Which pressure brings the elastic constant C11 of SnTe (rock salt) to 171.44 GPa within 3.00 GPa? Runs with PBEsol in VASP 6.6.1 answer this. The available settings are 0, 1.5, 3 and 6 GPa. No other settings can be run.

At 1.5 GPa, the first run gives 155.20 GPa. The result is below the target. A single run cannot tell the direction, so the next one is at 6 GPa. It gives 204.93 GPa. A straight line through the last two points gives about 3.0 GPa. The nearest available setting is 3 GPa. It yields 172.58 GPa. That is close enough to 171.44 GPa. The search stops after three runs.